Finding the biaxial strain in its plane that gives Mo2Se3S (single layer) a chosen band gap

My aim was to find the biaxial strain in its plane for which the band gap of Mo2Se3S (single layer) comes to 1.69 eV with an accuracy of 0.02 eV. I did this with rSCAN in GPAW. Only -1.5, -0.75, 0, +0.75 and +1.5 % could be used as settings in my runs.

The first calculation was at 0 %, and the result was 1.56 eV. The first result was too low. To see which direction would bring it up, I also calculated at +0.75 % and got 1.48 eV. A linear estimate from the last two runs put the target at about -1.22 %. I could not use that value exactly, so I ran -1.5 % instead and obtained 1.70 eV. That is close enough to the target of 1.69 eV, and the search ended after three runs.